Among 10 crystals of space group P-42_1c, one with a band gap of 1.390 eV, within 0.080 eV, is sought. The band gap is calculated for one candidate after another with PBEsol in GPAW. The candidates are listed below together with their mean nearest-neighbour distance, taken from earlier calculations.

\begin{tabular}{lr}
\hline
candidate & mean nearest-neighbour distance (Å) \\
\hline
Na3PS4 & 2.35 \\
In4S & 2.87 \\
In4Se & 2.99 \\
Na3AsS4 & 2.44 \\
In4Te & 3.01 \\
Na4SnS4 & 2.58 \\
Na3AsSe4 & 2.58 \\
Na3PSe4 & 2.50 \\
Sc4Te & 2.86 \\
Pd4Se & 2.46 \\
\hline
\end{tabular}

The choice is guided by earlier results for crystals of space group P-42_1c, in which those with a larger mean nearest-neighbour distance mostly have a smaller band gap. The search starts with In4S, giving 0.000 eV. Too low a value is obtained, so the search moves to a smaller mean nearest-neighbour distance. For Na3PSe4, with 2.50 Å, the result is 0.967 eV. The value lies below the target. The next candidate, Na3PS4, has a smaller mean nearest-neighbour distance (2.35 Å) and yields 2.086 eV. The last two results, joined by a straight line, suggest a mean nearest-neighbour distance of about 2.44 Å. Among those left, Na3AsS4 (2.44 Å) is closest, and it gives 1.362 eV. Na3AsS4 meets the target with 1.362 eV, after four runs.